The question is which biaxial strain in the (0001) plane brings the volume per atom of Na3P (P6_3/mmc) to 24.05 Å³, within 0.08 Å³. Calculations with PBEsol in SIESTA answer it. The available settings are -2, -1, 0, +1 and +2 %. No others can be run.

Run one is at 0 %. It gives 23.19 Å³. The value so far is too low. It is known that stretching a crystal usually gives it more volume. This points to +2 %. The run there gave 24.03 Å³. This is close enough to 24.05 Å³. The search is complete.